## Among point defects in crystals that contain chromium: a crystal with a specified defect formation energy

One candidate at a time, the defect formation energy of 10 point defects in crystals that contain chromium is calculated with PET-OMat-S in UPET until one comes to 2.18 eV within 0.07 eV.

Earlier calculations supply the outward shift of the neighbours for the candidates, tabulated here.

```json
[
  {"candidate": "HfNbCrN3", "crystal structure": "P3m1", "defect": "N vacancy (next to 3 Cr), cell of 23 atoms", "mean outward shift of neighbours (Å)": 0.02},
  {"candidate": "TiCrS4", "crystal structure": "Cmmm", "defect": "Cr vacancy, cell of 23 atoms", "mean outward shift of neighbours (Å)": 0.10},
  {"candidate": "CrAlFe2", "crystal structure": "Heusler", "defect": "Cr vacancy, cell of 31 atoms", "mean outward shift of neighbours (Å)": 0.05},
  {"candidate": "CrCuS2", "crystal structure": "R3m", "defect": "S-on-Cu antisite, +3% biaxial strain in the (0001) plane, cell of 28 atoms", "mean outward shift of neighbours (Å)": 0.10},
  {"candidate": "Cr2AlC", "crystal structure": "P6_3/mmc", "defect": "Cr vacancy, cell of 31 atoms", "mean outward shift of neighbours (Å)": -0.07},
  {"candidate": "NaCrSe2", "crystal structure": "R-3m", "defect": "Cr vacancy, cell of 27 atoms", "mean outward shift of neighbours (Å)": 0.17},
  {"candidate": "CrMoC2", "crystal structure": "P-3m1", "defect": "Mo-on-Cr antisite, cell of 36 atoms", "mean outward shift of neighbours (Å)": 0.05},
  {"candidate": "CrGeTe3", "crystal structure": "–", "defect": "Cr vacancy, sheet, cell of 29 atoms", "mean outward shift of neighbours (Å)": 0.16},
  {"candidate": "Cr2CdSe4", "crystal structure": "spinel", "defect": "Cr vacancy, cell of 27 atoms", "mean outward shift of neighbours (Å)": 0.09},
  {"candidate": "CrAlMo", "crystal structure": "I4mm", "defect": "Cr vacancy, cell of 26 atoms", "mean outward shift of neighbours (Å)": -0.01}
]
```

The choice is guided by earlier results for point defects in crystals that contain chromium: where the outward shift of the neighbours is larger, the defect formation energy is mostly higher too.

The first candidate is the S-on-Cu antisite in CrCuS2, with a defect formation energy of 1.69 eV. Below target. Next is the Cr vacancy in NaCrSe2, whose outward shift of the neighbours is larger, at 0.17 Å. It returns 2.90 eV. The last result is too high, so a crystal with a smaller outward shift of the neighbours comes next: the Cr vacancy in CrGeTe3, at 0.16 Å. It gives 2.07 eV. Search closed without a match. On the results so far and the rule guiding the search, the wanted crystal should have an outward shift of the neighbours between 0.16 Å and 0.17 Å, but none of the untried candidates falls within that range. The nearest result was that of the Cr vacancy in CrGeTe3, at 2.07 eV.